Which of 11 crystals that contain titanium has a formation energy of -0.889 eV/atom, within 0.070 eV/atom? The formation energy is calculated for one candidate at a time, with r2SCAN in GPAW 26.7.0. Earlier calculations provide the mean nearest-neighbour distance. The table shows it for each candidate.

| candidate | mean nearest-neighbour distance (Å) |
|---|---|
| Ti2Ta3C5 (C2/m) | 2.1852 |
| Ba2ZrTiO6 (P4/mmm) | 2.1849 |
| ZrTi2MoGe4 (C2/m) | 2.5851 |
| ZrHfTi2S8 (C222) | 2.4412 |
| RbKTiCl6 (F-43m) | 2.6038 |
| TiN (WC type) | 2.1510 |
| ZrTiV4Si12 (P2) | 2.5002 |
| TiSb (P6_3/mmc) | 2.7353 |
| Ti4V2CN (P-3m1) | 2.2720 |
| TiCu2HgS4 (I-42m) | 2.3324 |
| HfTi4VN6 (P3m1) | 2.1263 |

Among crystals that contain titanium, earlier results link mean nearest-neighbour distance and formation energy. A larger mean nearest-neighbour distance mostly means a higher formation energy. We pick candidates on that basis. The calculation for TiCu2HgS4 comes first. It gives a formation energy of -0.744 eV/atom. Too high. Next is Ti2Ta3C5, whose mean nearest-neighbour distance is smaller (2.1852 Å). The result is -0.918 eV/atom. The result meets -0.889 eV/atom. This is the crystal we sought, found after two runs.